### Finding the share of Al replaced by Cd at which Al2AsP (Cm) reaches a target maximum gap near the Fermi level

At which share of Al replaced by Cd does the maximum gap near the Fermi level of Al2AsP (Cm) come to 0.77 eV, within 0.03 eV? This is determined with PBEsol+D3 in GPAW. Structural relaxation was carried out beforehand with r2SCAN. Calculations are available only at 0, 5.56, 8.33 and 16.67 %.

We start at 8.33 %, which gives 0.99 eV. The result is above the target. To find the direction, a second run is made at 5.56 %, which gives 1.12 eV. A linear estimate from the last two runs puts the target at about 13.0 %. The nearest setting available is 16.67 %, which gives 0.79 eV. The target of 0.77 eV is thus met within tolerance, after three runs.